At which biaxial strain in the (001) plane does the mean nearest-neighbour distance of Si3Ge4Sn (Amm2) reach 2.4539 Å, within 0.0020 Å? Calculations with r2SCAN in GPAW answer this. The available runs use -1.2, 0, +1.2 and +2.4 %, and nothing lies in between.

The search begins at 0 %, which gives 2.4305 Å. So far the value is too low. We know that stretching a crystal usually moves its atoms apart. This points to +2.4 % as the next setting, and it yields 2.4535 Å. This lies within the tolerance, so the search stops after two runs.